# Screening crystals that contain nickel for a target maximum zone-centre phonon frequency without LO shift

Which of 10 crystals that contain nickel has a maximum zone-centre phonon frequency without LO shift of 547 cm⁻¹, to within 5 cm⁻¹? We calculate the maximum zone-centre phonon frequency without LO shift with SevenNet-0 in SevenNet, one candidate at a time.

Below is the mean nearest-neighbour distance of each candidate, taken from earlier calculations.

```
candidate	structure	mean nearest-neighbour distance (Å)
Ni2IrSi6	P-3m1	2.348
Co2NiGe6	P-3m1	2.432
Ti2Nb2Co5Ni	P4/mmm	2.519
Ni6Si2Ge	P-62m	2.362
Ti2CoNi2Si4	P3m1	2.357
NiCuRh	I4mm	2.535
In4Ni6AuPd	Pmm2	2.535
NiRuSn8	I-4c2	2.749
FeNiB	Ima2	2.095
NiMo	WC type	2.653
```

We let earlier results for crystals that contain nickel guide the choice. In those, a larger mean nearest-neighbour distance mostly came with a lower maximum zone-centre phonon frequency without LO shift.

First we calculate NiRuSn8 and find 158 cm⁻¹.

The result is below the target. We therefore try FeNiB, with a smaller mean nearest-neighbour distance of 2.095 Å, and obtain 544 cm⁻¹.

That is close enough to the target of 547 cm⁻¹, so this crystal is our answer.